Using HSE06@PBE in GPAW, we looked for the biaxial strain in the (001) plane at which the minimum direct gap of AlGa5N6 (Cm) equals 3.662 eV to within 0.010 eV. Before these calculations, all structures were relaxed with PBEsol. The settings open to us are -3.6, -2.4, -1.2 and 0 %, and no runs are possible in between.

The search begins at 0 %, where the value is 3.573 eV.

Since the extreme setting we began with gave a value that was too low, the search could only proceed in one direction. Running -1.2 % next gave 3.659 eV.

This lies within the tolerance of the target, so the search ends here, after two runs.